Share of In replaced by Ga as a means of setting the lattice parameter c of AlIn2As3 (Pm)

We seek the share of In replaced by Ga at which the lattice parameter c of AlIn2As3 (Pm) equals 9.94 Å to within 0.03 Å. The calculations use r2SCAN as implemented in VASP 6.6.1. Runs are limited to 0, 25, 50, 75 and 100 %, and no intermediate settings are available.

The first run, at 0 %, gives 10.32 Å.

A value that is too high at the outermost setting leaves only one direction for the search. The next run therefore used 25 %, and the value obtained was 10.21 Å.

Drawing a straight line through the two most recent points gives about 86 % for the target. The closest setting we can use is 75 %, and it yields 9.94 Å.

The result is within the tolerance of the target value, so no further runs are needed.